Search over share of O replaced by Cl for a chosen lattice parameter a of Ta2O5 (Pmmn)

This search sought the share of O replaced by Cl giving Ta2O5 (Pmmn) a lattice parameter a of 3.8902 Å, within 0.0020 Å. All runs used PET-OMat-S with UPET 0.3.1. Runs were possible only at 0, 2.5, 5 and 10 %.

A first calculation at 0 % returned 3.8656 Å. Since the opening run sat at the edge of the available settings and came out too low, only one direction was left to search. 2.5 % followed and returned 3.8795 Å. A linear estimate from the last two runs put the target near 4.4 %. The run at 5 %, the closest setting available, gave 3.8906 Å. That met the target of 3.8902 Å within the tolerance, which closed the search.

Below is the full sequence of runs, given in the order they were performed.

```
share replaced (%)   a (Å)
0                   3.8656
2.5                 3.8795
5                   3.8906
```